## The strain along a shortest lattice vector under uniaxial stress at which GeSnSb4Te8 (single layer) reaches a chosen ionisation energy

The task was to determine the strain along a shortest lattice vector under uniaxial stress that brings the ionisation energy of GeSnSb4Te8 (single layer) to 4.763 eV within 0.009 eV. I used rev-vdW-DF2 in CP2K for this. For the structures themselves, I relied on an earlier relaxation with PBE. Only the settings -1, 0, +1 and +2 % can be run, and no values in between.

A first run at 0 % gave a value of 4.783 eV. Since the value was too high and the direction was not yet known, I made a second run at +1 %, obtaining 4.828 eV. Since the last step led away from the target, I went to the other side, to -1 %, obtaining 4.736 eV. I was not able to find a setting that reaches the target. The results for -1 % and 0 %, which are adjacent among the available settings, bracket 4.763 eV without either being within the tolerance. The closest result is that of 0 %, 4.783 eV. On a straight line between the two, the target would be reached at about -0.4 %.